## Tuning the mean nearest-neighbour distance of BaSi2 (CdI2 type) by strain along [1-100] under uniaxial stress

At which strain along [1-100] under uniaxial stress does BaSi2 (CdI2 type) reach a mean nearest-neighbour distance of 2.6877 Å, within 0.0010 Å? We determine this by WC calculations with SIESTA 5.4.2. For this question, only the settings -3, -2, -1 and 0 % are open to us in the runs.

We start at 0 % and obtain 2.7164 Å. Known from physics: stretching a crystal usually moves its atoms apart. With the current value too high, the search moves to −2 % and obtains 2.6966 Å. From a linear estimate through the two most recent runs, the target should lie at about −2.9 %. The next run is at −3 %, the nearest available setting, and gives 2.6882 Å. That is close enough to the target, and no further run is needed.